This search looks for the biaxial strain in the (0001) plane at which the mean nearest-neighbour distance of MgRh6P4 (P-6m2) equals 2.3833 Å, to within 0.0020 Å. All runs are done with r2SCAN in VASP. Only -1, 0, +1 and +2 % are possible as settings for the runs.

Starting at 0 %, the calculation gives 2.4058 Å. So far the result is too high. It is known that stretching a crystal usually moves its atoms apart. This points to −1 % as the next setting, which gives 2.3835 Å. This is within the tolerance, and the search ends after two runs.